The task is to find the pressure at which TiSiO4 (F-43m) has a density of 1.87 g/cm³, within 0.01 g/cm³, using BLYP in SIESTA. The choice is limited to 0, 2, 4 and 6 GPa, since runs are possible only there.

The first result, at 0 GPa, is 1.81 g/cm³. The value so far is too low. Since pressure raises the density, the next setting is 2 GPa, which gives 1.84 g/cm³. The last two runs, joined by a straight line, point to about 4.0 GPa. At 4 GPa, the nearest available setting, the value is 1.87 g/cm³. The search therefore ends, since the result is within the tolerance.

The complete set of runs, in chronological order, is given in the table.

| pressure (GPa) | density (g/cm³) |
|---|---|
| 0 | 1.81 |
| 2 | 1.84 |
| 4 | 1.87 |